### Ga4Te3Se (P3m1): the strain along [0001] under uniaxial stress that gives a chosen band gap

The band gap of Ga4Te3Se (P3m1) is to be brought to 0.416 eV, within 0.010 eV, by choosing the strain along [0001] under uniaxial stress. The calculations use GPAW 26.7.0 with PBE+D3(BJ). Calculations can be done at 0, +1, +2 and +3 % and at no other setting.

At 0 %, the first run gives 0.252 eV. A value that is too low at the outermost setting leaves a single direction open. The search therefore continues with +1 % and obtains 0.336 eV. A straight line through the two latest results crosses the target near +2.0 %. The closest available setting is +2 %, and it yields 0.419 eV. The result lies close enough to 0.416 eV, so the search stops after three runs.

For reference, the runs are listed below in the sequence in which they were performed.

| strain (%) | band gap (eV) |
|---|---|
| 0 | 0.252 |
| 1 | 0.336 |
| 2 | 0.419 |